Question: at which biaxial strain in the (0001) plane does the volume per atom of AlN (wurtzite) reach 10.271 Å³, within 0.020 Å³? Calculations with MEAM in LAMMPS 22 Jul 2025 answer it. Runs are possible only at -1.5, -0.75, 0, +0.75 and +1.5 %.

Starting at 0 %, the calculation returns 10.440 Å³. The current result is too high. It is known that stretching a crystal usually gives it more volume. This points to -0.75 %, which gives 10.360 Å³.

The last two runs, joined by a straight line, point to about -1.58 %. The next run, at -1.5 %, the nearest available setting, gives 10.277 Å³. The result is close enough to the target of 10.271 Å³. The search stops here.